Calculations with PET-MAD-S 1.6 in UPET 0.3.1 are used to find the biaxial strain in the (001) plane at which the density of In4Te3S (Cmmm) comes to 5.63 g/cm³, allowing a deviation of 0.01 g/cm³. It should be understood that results can be obtained solely at -0.8, 0, +0.8 and +1.6 %.

The first run, at 0 %, gives 5.75 g/cm³. At this stage the result is too high. It is known that stretching a crystal usually lowers its density, and the search therefore moves to +1.6 %, where the value is 5.63 g/cm³. The result is thus close enough to the target, and the search is complete after two runs.